# Searching crystals that contain gallium for a given density

The aim is to find, among 11 crystals that contain gallium, one with a density of 10.090 g/cm³, within 0.200 g/cm³. Candidates are calculated one by one with optB88-vdW in CP2K. For every candidate the mean atomic mass is known in advance:

```
candidate	mean atomic mass (u)
AlGa3Sb3P (R3m)	79.05
GaAuPd2Sn (P3m1)	119.65
GaP (zinc blende)	50.35
AlGaCo2 (P4/mmm)	53.64
Al3Ga2InN6 (P3m1)	34.94
Ga2BiSb (P-4m2)	117.55
GaP (NiAs type)	50.35
AlGa4Sb2As3 (Cm)	77.42
LiGaSeS (I2_12_12_1)	46.92
Sc3GaO6 (R3)	30.06
Al3GaP4 (P-43m)	34.32
```

Among crystals that contain gallium, a higher mean atomic mass has mostly gone with a higher density in earlier results. The choice follows this trend.

Starting with Sc3GaO6 gives 4.391 g/cm³. That is too low, so the next candidate has a higher mean atomic mass: Ga2BiSb, at 117.55 u. It gives 6.064 g/cm³. Since the value is too low, GaAuPd2Sn is tried next for its higher mean atomic mass of 119.65 u. It gives 10.176 g/cm³. That matches 10.090 g/cm³ within the tolerance. The search stops after three runs.